This search goes through 10 crystals that contain titanium to find one with an effective electron mass of 0.41 mₑ within 0.07 mₑ. Candidates are calculated one by one using PBEsol+U in Quantum ESPRESSO. We did not relax the structures with the same method. They had already been relaxed with PBEsol. Earlier calculations give the band gap for each of the candidates, as listed below.

| candidate | structure | band gap (eV) |
|---|---|---|
| Sr4ZrHf2TiO12 | P4/m | 2.9 |
| TiSiO4 | F-43m | 4.3 |
| KLaTi2O6 | Fm-3m | 2.0 |
| BaTiO3 | Amm2 | 2.5 |
| Sr3ZrTi2O9 | P-3m1 | 2.4 |
| BaSrTi2O6 | R3m | 2.4 |
| Ba2TiPbO6 | P4mm | 1.0 |
| MgTiO3 | R3m | 2.2 |
| Mg2TiSnO6 | R3 | 3.3 |
| TiC2O6 | C222 | 2.8 |

For crystals that contain titanium, earlier results suggest that the band gap and the effective electron mass rise together: a larger band gap mostly means a larger effective electron mass. The choice of candidate follows this rule. The search begins with TiSiO4. Its effective electron mass is 3.87 mₑ. The value is above the target, so we go to a smaller band gap. KLaTi2O6, with 2.0 eV, gives 0.60 mₑ. That is too high, so we move to a crystal with a smaller band gap: Ba2TiPbO6, at 1.0 eV. It gives 0.43 mₑ. This is the crystal we were looking for, so the search stops here.